Pressure required for a target lattice parameter c in Sr2ZrNbO6 (P4/mmm)

Search over pressure for Sr2ZrNbO6 (P4/mmm). Goal: lattice parameter c 8.132 Å ± 0.020 Å. Each run uses AM05 in SIESTA 5.4.2. Runs are available only at 0, 5, 10 and 15 GPa.

At 0 GPa the result is 8.179 Å. The result so far is too high, and pressure usually shortens the lattice parameters. This points to 5 GPa, which gives 8.104 Å. Result: no suitable setting. The target, 8.132 Å, is bracketed by 0 GPa and 5 GPa, which are adjacent among the available settings. Neither is within tolerance. The nearest value, 8.104 Å, comes from 5 GPa. Interpolating linearly gives about 3.1 GPa.